The strain along [001] under uniaxial stress that brings the mean nearest-neighbour distance of In5As2P3 (Cm) to 2.5931 Å ± 0.0006 Å is sought, using PBE in the unnamed code. Permitted settings for the runs are -1.5, -1, -0.5 and 0 %. Intermediate values are not available.

At -0.5 %, the result is 2.5971 Å. The value is too high. Since stretching a crystal usually moves its atoms apart, the next run uses -1.5 %, which gives 2.5891 Å. A linear estimate from the last two runs puts the target at about -1.00 %. The run at -1 %, the closest setting, gives 2.5934 Å. With this result inside the tolerance, the search ends. It took three runs.